Which of 11 crystals that contain nitrogen has an elastic constant C33 of 155.8 GPa, within 20.0 GPa? Candidates are calculated one at a time with MACE-MPA-0 in MACE.

Known volumes per atom of the candidates, taken from earlier calculations:

```
candidate          volume per atom (Å³)
Al2B4PN5 (P3m1)                    8.94
NbRuCN (P3m1)                     11.05
In5As2P2N (R3m)                   25.44
CaPCN (R3m)                       19.64
W2MoN3 (R32)                       9.85
Ta2MoN3 (P-6)                     10.95
Ta2NbVC2N2 (P3m1)                 10.78
ZrSiN2 (P4/mmm)                   11.26
Al2Ga3As4N (R3m)                  21.30
Ga2AsN (P3m1)                     17.31
Ta3V3N4 (P4mm)                    10.92
```

Among crystals that contain nitrogen, a larger volume per atom has mostly gone with a lower elastic constant C33 in earlier results, so the choice is made with that in mind. For Al2B4PN5, the first candidate, the calculated elastic constant C33 is 417.3 GPa. Too high. Next is Ga2AsN, which has a larger volume per atom (17.31 Å³), giving 153.0 GPa. This is the crystal we were looking for, so the search stops here.